**Finding the shear strain between [010] and [001] that gives Ga3AlN4 (Pm) a chosen minimum direct gap**

We want to know at which shear strain between [010] and [001] the minimum direct gap of Ga3AlN4 (Pm) comes to 2.30 eV, allowing a deviation of 0.01 eV. Calculations with PBEsol in VASP give the answer. The set of allowed settings is limited to 0, +1.5, +3 and +4.5 %.

A first calculation at 0 % yields 2.38 eV. The first run used a setting at one end of the range, and its value came out too high. Only settings on one side remain, so the next run uses +1.5 %. It gives 2.35 eV. From the last two runs, a linear estimate gives about +4.0 %. The run at +4.5 %, the nearest setting available, yields 2.25 eV. A straight line through the last two runs reaches the target at about +3.0 %. The nearest available setting is +3 %, which gives 2.30 eV. With this result close enough to 2.30 eV, the search ends after four runs.